A search among crystals that contain magnesium for a chosen band gap

In this section I look among 9 crystals that contain magnesium for one whose band gap is 4.4 eV, to within 0.1 eV. Each candidate was calculated in turn with r2SCAN, using VASP. The candidates and their known mean atomic masses are as follows.

```
candidate   structure  mean atomic mass (u)
MgZn2            C2/c                  51.7
MgSc4CdS8       F-43m                  40.9
MgHgTe2          Imma                 120.0
Mg4CdTe4Se       R-3m                  79.9
MgSiP2O8         Amm2                  20.2
Ca2MgS3         P-3m1                  33.4
BaMgSe2O7        Ama2                  39.2
MgTiO3           P4mm                  24.0
Y2Mg3Bi4        P-43m                 120.7
```

In earlier results for crystals that contain magnesium, the mean atomic mass and the band gap have mostly moved in opposite directions, a higher mean atomic mass going with a smaller band gap. I follow this trend in picking the next candidate.

I began with Y2Mg3Bi4, for which the band gap comes out as 1.2 eV. Too low. The next choice is therefore MgSc4CdS8, with a lower mean atomic mass of 40.9 u. Its result is 1.6 eV. Since the value falls short of the target, the next candidate should have a lower mean atomic mass. I chose MgTiO3 (24.0 u) and obtained 3.4 eV. The result is below the target. Moving to a lower mean atomic mass, I took MgSiP2O8, at 20.2 u, which gives 4.4 eV. That matches the target of 4.4 eV, and the search among the crystals is complete.